This search looks for the biaxial strain in the (100) plane that gives LuScTa2O8 (P2) a volume per atom of 12.075 Å³, to within 0.010 Å³. Each run is a PBEsol calculation in VASP. Runs can be made at -0.75, 0, +0.75 and +1.5 % only.

At 0 %, the first result is 11.990 Å³. The result so far was too low. Since stretching a crystal usually gives it more volume, the next run used +0.75 %. It gave 12.077 Å³. The result lies within the tolerance. No further runs were needed. An interpolation between the runs places exactly 12.075 Å³ at about +0.733 %.